## Identifying a crystal with a given band gap among crystals of space group Pm

Objective: one of 11 crystals of space group Pm with a band gap of 0.932 eV, to within 0.070 eV. Method: rev-vdW-DF2 in CP2K 2026.2, one candidate per run. Structural relaxation was performed with PBEsol before the property calculations.

Known values of mean atomic mass for all candidates are as follows.

| candidate | mean atomic mass (u) |
|---|---|
| V3Al3N8 | 24.7 |
| GeSn5N8 | 55.6 |
| Pd2Pt2Si3Ge | 95.0 |
| ZrHf3CN3 | 85.1 |
| Zn2Sn2SeS3 | 67.9 |
| Al3As3N8 | 29.8 |
| Nb3Al3N8 | 33.7 |
| TaNbO5 | 50.6 |
| Cu6MoSnS8 | 53.3 |
| ZrSi4GeN8 | 27.7 |
| Hf5GeN8 | 76.9 |

Candidates are ordered using a trend found earlier for crystals of space group Pm, in which a higher mean atomic mass mostly goes with a smaller band gap.

1. Starting with Cu6MoSnS8, the band gap is 0.157 eV.
2. The value falls short of the target. Al3As3N8, whose mean atomic mass is lower at 29.8 u, is calculated next. It gives 0.962 eV.

As this result lies within tolerance of the target value, this crystal is the one sought.